Among 8 crystals that contain palladium, one with a longitudinal speed of sound of 3.39 km/s, within 0.04 km/s, is sought. Calculations use SevenNet-0 in SevenNet 0.13.0, one candidate per run. The candidates and their volumes per atom, from earlier calculations:

\begin{tabular}{lr}
\hline
candidate & volume per atom (Å³) \\
\hline
Al2PdRu (P4/mmm) & 13.972 \\
SrCaInPd2 (Cc) & 24.972 \\
Ti2Pd2SiGe (Pmn2\_1) & 15.405 \\
Pd3RuSi8 (Pm-3m) & 15.999 \\
Mn2PdPt (Pmmm) & 15.227 \\
Co3Pd3Si2Ge (P-6) & 12.958 \\
MgPdO2 (Pmna) & 12.530 \\
Ti2TaPd3Si2Ge (Pm) & 15.315 \\
\hline
\end{tabular}

The choice is guided by earlier results for crystals that contain palladium: where the volume per atom is larger, the longitudinal speed of sound is mostly lower. The search starts with Ti2TaPd3Si2Ge: longitudinal speed of sound is 4.96 km/s. The result is above target. Next is SrCaInPd2, with a larger volume per atom of 24.972 Å³, giving 3.38 km/s. The target is met within the tolerance, and this crystal ends the search.